### Search for the pressure that sets the lattice parameter a of HfTi4Se10 (P-3m1)

At what pressure does the lattice parameter a of HfTi4Se10 (P-3m1) reach 3.4270 Å, within 0.0050 Å? Calculations with PBE+D3(BJ) in VASP are used to answer this. The available settings are limited to 0, 1.5, 3, 4.5 and 6 GPa.

We start at 0 GPa, which gives 3.5339 Å. It is known that pressure usually shortens the lattice parameters. With the value so far too high, the search moves to 1.5 GPa, which yields 3.5049 Å. Drawing a straight line through the last two results gives about 5.5 GPa for the target. We use 6 GPa, the nearest available setting, and obtain 3.4293 Å. The result lies within the tolerance, so the search stops here.

All runs from this section are summarized below in chronological order.

| pressure (GPa) | a (Å) |
|---|---|
| 0 | 3.5339 |
| 1.5 | 3.5049 |
| 6 | 3.4293 |